## The volume per atom of GaBAs2 (R3m) and the biaxial strain in the (0001) plane that delivers it

The question is simple: for which biaxial strain in the (0001) plane does the volume per atom of GaBAs2 (R3m) come to 18.393 Å³, within a margin of 0.040 Å³? Calculations with r2SCAN in VASP supply the answer. Any answer has to come from a short list, since runs are available at 0, +0.8, +1.6 and +2.4 % and nowhere in between.

The opening run is made at 0 % and returns 18.143 Å³.

At this point the value is too low. It is well established that stretching a crystal usually gives it more volume, so +0.8 % is the sensible next step. It gives 18.387 Å³. That lies within the tolerance, and no further runs are needed.